Screening crystals that contain copper for a target elastic constant C12

We want to find, among 10 crystals that contain copper, one whose elastic constant C12 is 40 GPa to within 4 GPa. Each candidate is calculated in turn with PET-OMat-S in UPET.

We start from the volume per atom of each candidate, which earlier calculations provide, as shown in the following table.

| candidate | structure | volume per atom (Å³) |
|---|---|---|
| Co6Cu5Ru3 | P3m1 | 11.978 |
| CoCuSi4 | R-3m | 13.658 |
| Ti2Al2Cu | R3m | 15.915 |
| Al3NiCu | P3m1 | 14.247 |
| InCuPtPb | F-43m | 19.658 |
| MnGaCu2Te4 | I-4 | 27.887 |
| La2CuRuSb4 | P-4m2 | 25.395 |
| NiCu2Ag | R-3m | 13.115 |
| CuAgPd2 | Heusler | 15.180 |
| Ni2CuPt | P-6m2 | 12.556 |

Among crystals that contain copper, a larger volume per atom has mostly gone together with a lower elastic constant C12 in earlier results. We use this to choose the next candidate.

Starting with Ti2Al2Cu, the elastic constant C12 is 95 GPa.

That is too high, so a crystal with a larger volume per atom is next: MnGaCu2Te4, whose volume per atom is 27.887 Å³. It gives 42 GPa.

This crystal therefore fulfils the search, which ends after two runs.